Goal: an ionisation energy of 6.135 eV (tolerance 0.020 eV) for SiGeSn2Se8 (single layer), by adjusting the biaxial strain in its plane. Method: PBE in GPAW. I can only run calculations at the following settings: 0, +1.2, +2.4 and +4.8 %.

I began with a run at 0 %, which gave 5.743 eV. Because the first result was too low at the extreme setting, only one side of the range is left to search. I took +2.4 % next and obtained 5.961 eV. The linear estimate from the two latest runs is +4.3 %. Taking the nearest setting, +4.8 %, I obtained 6.141 eV. The result lies within the tolerance of the target, so no further runs are needed.

I summarize the runs in the table that follows, keeping the order in which they were run.

```
strain (%)  ionisation energy (eV)
0                            5.743
2.4                          5.961
4.8                          6.141
```